For BaTiO3 (cubic perovskite), we look for the biaxial strain in the (111) plane that gives a minimum direct gap of 1.71 eV within 0.01 eV, using LDA calculations in Quantum ESPRESSO. Before these calculations, we relax the crystal structures with PBE. Runs are possible only at -3, -2, -1 and 0 %, and the search therefore stays within this set.

We start at 0 % and obtain 1.83 eV. With the first setting at the edge of the range and its value too high, the search has only one direction to go. It proceeds to -2 %, which gives 1.75 eV. Drawing a straight line through the last two results, we expect the target at about -3.0 %. The run at -3 %, the nearest setting, yields 1.69 eV. No setting meets the tolerance. The results for -3 % and -2 %, which are neighbours, bracket the target of 1.71 eV. We report -3 %, with 1.69 eV, as the closest, and linear interpolation places the target near -2.7 %.

The table that follows gives the complete list of runs, ordered as we perform them.

| strain (%) | minimum direct gap (eV) |
|---|---|
| 0 | 1.83 |
| -2 | 1.75 |
| -3 | 1.69 |